The aim is to find the biaxial strain in the (001) plane at which Zr3GeO8 (I-42m) has a band gap of 3.866 eV, to within 0.010 eV. The runs use PBEsol in GPAW. Calculations can be done at 0, +0.8, +1.6 and +2.4 % and at no other setting.

The first run, at +0.8 %, gives 3.954 eV. The value is above the target. To see which way the setting acts, we try +2.4 % and get 3.770 eV.

Going by a straight line through the last two results, the target should be near +1.57 %. At +1.6 %, the nearest setting, we get 3.868 eV. This meets the target, and we stop.